A value of the strain along [111] under uniaxial stress is looked for at which the density of Ni3Si (Cu3Au type) lies within 0.01 g/cm³ of 8.11 g/cm³. The calculations are done in Quantum ESPRESSO with PBEsol. It should be kept in mind that runs are possible at -1.6, -0.8, 0, +0.8 and +1.6 % and at no other settings.

At 0 %, the first run gives 8.18 g/cm³. A value that is too high has been obtained. As stretching a crystal usually lowers its density, the next run is made at +0.8 %. This run yields 8.14 g/cm³.

The next setting is found with a straight line through the last two runs, which meets the target at about +1.40 %. At +1.6 %, the nearest setting available, a value of 8.11 g/cm³ is obtained. This is within the tolerance, so the search is complete.